This search looked for a crystal among 12 crystals that contain tellurium whose elastic constant C12 came to 43.17 GPa within 0.90 GPa, calculating each candidate in turn with r2SCAN in the unnamed code. The following table gives the mean nearest-neighbour distance of the candidates, as found in earlier calculations.

```
candidate    structure  mean nearest-neighbour distance (Å)
RuTe2             Pa-3                                2.668
Cd4TeSe3          P3m1                                2.678
ScInTe2           R-3m                                3.059
Mg2Cd2TeSe3       P3m1                                2.627
HgPbTeSe          P3m1                                2.809
Al2HgTe4         P-42m                                2.679
ZnTe               R3m                                2.646
Ag2HgSiTe4       I-42m                                2.643
Ca2AlAgTe4       I-42m                                2.769
Au2HgSiTe4       I-42m                                2.644
Cu2HgSiTe4       I-42m                                2.596
GaInCdTe4          I-4                                2.697
```

In earlier results for crystals that contain tellurium, those with a larger mean nearest-neighbour distance had mostly shown a lower elastic constant C12. The candidates were selected on this basis. ScInTe2 was calculated first and gave 17.64 GPa. This was too low, so a crystal with a smaller mean nearest-neighbour distance came next: GaInCdTe4, with 2.697 Å. It gave 21.75 GPa. A result that low called for a smaller mean nearest-neighbour distance. The next candidate, Cu2HgSiTe4, with a mean nearest-neighbour distance of 2.596 Å, gave 42.61 GPa. This crystal was the one sought, and no further candidates were examined.